A search of crystals of two elements for a specified minimum direct gap

Among 12 crystals of two elements, we look for a minimum direct gap of 2.69 eV, within 0.09 eV, by computing one candidate at a time with AM05 in VASP. The following table collects the volume per atom of each candidate as obtained in earlier calculations.

```
candidate	structure	volume per atom (Å³)
GeN2	Pa-3	8.7
Si3Ge5	P3m1	21.9
BSb	zinc blende	17.9
Y2Se3	P-3m1	26.0
SiGe4	R-3m	22.5
CdSe	wurtzite	28.6
SiGe	Cm	21.5
RuAs2	Pnnm	16.5
HfO2	P2_1/c	11.3
SiGe	R-3m	21.5
TlF	rock salt	21.8
CdS	NiAs type	20.2
```

The choice of candidates follows a trend seen in earlier results for crystals of two elements. In these, a larger volume per atom usually comes with a smaller minimum direct gap. For RuAs2, the first candidate, the calculation gives 0.81 eV. To bring the value up, we move to GeN2, which has a smaller volume per atom (8.7 Å³). Its result is 2.74 eV. This crystal fulfils the criterion, which concludes the search.